Here we search 14 crystals that contain tin for a bulk modulus of 72.33 GPa within 2.00 GPa. We run LDA calculations in CP2K, one candidate after the other.

Earlier calculations provide the formation energy for all candidates, listed here.

| candidate | formation energy (eV/atom) |
|---|---|
| Si5Sn3 (P-4m2) | 0.137 |
| Si4Ge5Sn (I-4) | 0.035 |
| Ge2Sn (P3m1) | 0.057 |
| SnS2 (P6_3mc) | -0.497 |
| CdSnAs2 (I-42d) | -0.089 |
| SnPbSeS (R3m) | -0.495 |
| Ni2Sn (P6_3/mmc) | -0.089 |
| ZnSnTeSe (Pm) | -0.266 |
| SnS (Pnma) | -0.518 |
| Si5Sn3 (P-43m) | 0.133 |
| Ge4Sn (I-4m2) | 0.043 |
| RbKSn2O3 (R-3m) | -1.552 |
| ZnSn3S4 (Pm-3m) | -0.435 |
| Si5GeSn2 (Amm2) | 0.088 |

The search is guided by a trend seen in earlier results for crystals that contain tin, where a higher formation energy mostly goes with a higher bulk modulus. We start with SnS2. Its bulk modulus is 41.83 GPa. The result is below the target, so the next candidate should have a higher formation energy. We take CdSnAs2, whose formation energy is -0.089 eV/atom, and get 58.83 GPa. We fell short, so next comes Ge2Sn, whose formation energy of 0.057 eV/atom is higher. Its result is 59.98 GPa. Since we are below the target, we move to a higher formation energy. The candidate is Si5Sn3 (P-4m2) (0.137 eV/atom), and it gives 72.43 GPa. This crystal meets the target of 72.33 GPa within the tolerance, so it is the one we were looking for. The search took four runs.